PBEsol calculations in VASP are used to find at which biaxial strain in the (001) plane the static permittivity of ZrHfGe2O8 (I-4m2) equals 14.7, within 0.1. Calculations can be carried out only at the following settings: -4.5, -3, -1.5 and 0 %.

The search starts at 0 %, which gives 14.2. Because the opening run used the extreme setting and fell short of the target, the remaining options all lie on one side of it. Next in line is -1.5 %, with a result of 14.3. The last step went the right way but not far enough, so the next run is at -3 %, further on. It gives 14.7. This meets the target of 14.7 within the tolerance, and no further runs are needed after three runs.

For reference, the complete set of runs is collected here in the order they were made.

| strain (%) | static relative permittivity |
|---|---|
| 0 | 14.2 |
| -1.5 | 14.3 |
| -3 | 14.7 |